CaRuO3 (Pnma): steering its volume per atom with the strain along [001] under uniaxial stress

Which strain along [001] under uniaxial stress brings the volume per atom of CaRuO3 (Pnma) to 11.246 Å³, give or take 0.010 Å³? Runs with r2SCAN in VASP settle it. The available runs cover -4.5, -3, -1.5 and 0 % and nothing in between.

At -3 %, the first calculation yields 11.283 Å³. The value so far is too high. Since stretching a crystal usually gives it more volume, the next setting to try is -4.5 %, which gives 11.218 Å³. The result for -4.5 % and the result for -3 % lie on either side of 11.246 Å³, and these two settings are neighbours, so nothing in between is available. Neither value is within the tolerance. The closest is 11.218 Å³, obtained with -4.5 %, and a straight line between the two results reaches the target at about -3.9 %.